This section determines the biaxial strain in the (100) plane for which Zr2HfTiS8 (C222) has a volume per atom of 23.8 Å³, with a tolerance of 0.1 Å³. The calculations were done with UPET 0.3.1 at the PET-OMat-S level. Calculations are available only at the following settings: -1.5, 0, +1.5 and +3 %.

The first run, at +3 %, gives 24.2 Å³.

Given that the present value is too high and that stretching a crystal usually gives it more volume, the appropriate next setting is +1.5 %. It gives 23.8 Å³. The deviation from the target is within the tolerance, which ends the search.